# Biaxial strain in its plane as a control parameter for the band gap of InSe (single layer)

The aim was to identify the biaxial strain in its plane at which InSe (single layer) has a band gap of 1.12 eV, within 0.02 eV. To this end, PBE calculations were carried out with GPAW. The available settings are restricted to 0, +1, +2 and +3 %.

A value of 1.45 eV resulted from the initial run at 0 %.

The first run sat at the edge of the available settings and exceeded the target. The search therefore moved inward to +2 %, where the result was 1.12 eV.

The deviation from the target of 1.12 eV is smaller than the tolerance, and the search was stopped at this point.